## Selecting from crystals that contain magnesium a crystal with a required mean nearest-neighbour distance

The target is a mean nearest-neighbour distance of 3.08 Å, within 0.05 Å, among 9 crystals that contain magnesium. Calculations with vdW-DF-cx in VASP were done for one candidate at a time.

The mean atomic mass of each candidate is already known and is listed in the table below.

| candidate | mean atomic mass (u) |
|---|---|
| MgGeO3 (Cmcm) | 29 |
| Lu2MgAl (Heusler) | 100 |
| MgCu3O4 (P-43m) | 35 |
| Lu2MgGa (Heusler) | 111 |
| Mg2SeS (R-3m) | 40 |
| Mg6SiGeSn (Imm2) | 41 |
| MgAu (CsCl type) | 111 |
| Lu2MgIn (Heusler) | 122 |
| MgTe (wurtzite) | 76 |

Among crystals that contain magnesium, previous results show that the mean nearest-neighbour distance is mostly larger where the mean atomic mass is higher, so the choice was guided by the mean atomic mass.

1. I began with Mg2SeS, which gives 2.65 Å.
2. The value is below the target, so the next candidate has a higher mean atomic mass. This is MgTe (76 u), which gives 2.80 Å.
3. Since the result is too low, I moved to Lu2MgAl, whose mean atomic mass is higher at 100 u, and this gives 3.08 Å.

This is close enough to 3.08 Å to meet the tolerance, so this crystal is the one that was wanted.